### Screening of crystals of space group Fmmm for a target formation energy

Calculations with PBEsol in CP2K are used to find, among 10 crystals of space group Fmmm, a crystal whose formation energy equals -2.8308 eV/atom to within 0.1000 eV/atom. Only one candidate is calculated at a time.

The table below summarizes the mean atomic mass of each candidate, which does not need to be calculated.

```
candidate  mean atomic mass (u)
Ta2VAl9                      55
AgRe2                       160
W2Mo3                       131
Ta2W3                       183
Ta2Al9W                      66
NbW2Mo2                     130
In2TeS                       97
Ta6W                        181
HfSiO4                       45
Ti2W3                       129
```

In earlier results for crystals of space group Fmmm, the mean atomic mass and the formation energy mostly increase together. This relation, limited to crystals of space group Fmmm, served as a guide in the search.

A first calculation is performed for Ta2W3 and yields a formation energy of -0.0666 eV/atom. As the value exceeds the target, a candidate with a lower mean atomic mass is chosen, namely Ta2VAl9 (55 u), which yields -0.2946 eV/atom. This result is too high, so a crystal with a lower mean atomic mass is taken next: HfSiO4, with a mean atomic mass of 45 u. It gives -2.9367 eV/atom. A mean atomic mass between 45 u and 55 u is indicated by the search rule together with the results obtained so far. Since no untried candidate has a mean atomic mass within these bounds, no further calculations were carried out. The closest result, -2.9367 eV/atom, was obtained for HfSiO4.